## Search among crystals of space group P6_3/mmc for a given density

Which of 11 crystals of space group P6_3/mmc has a density of 5.61 g/cm³, within 0.40 g/cm³? We calculate the density for one candidate at a time with PET-OMat-S in UPET 0.3.1. Known mean atomic mass of each candidate:

```
candidate  mean atomic mass (u)
TiCr2                        51
TaW3C2                      126
Ga2CS                        46
Na3Sb                        48
CrFeGe                       60
AlW2N                       102
Ti2CdC                       55
In3Cd                       114
Ag3Au                       130
AlP                          29
Co3Ni                        59
```

For crystals of space group P6_3/mmc, earlier results link the two properties. Those with a higher mean atomic mass mostly have a higher density. The next candidate is chosen on this basis.

Candidate 1 is AlW2N, with a result of 13.13 g/cm³. Too high. We pick a candidate with a lower mean atomic mass, Ga2CS (46 u). The result is 5.64 g/cm³. This crystal is the match. The search took two runs.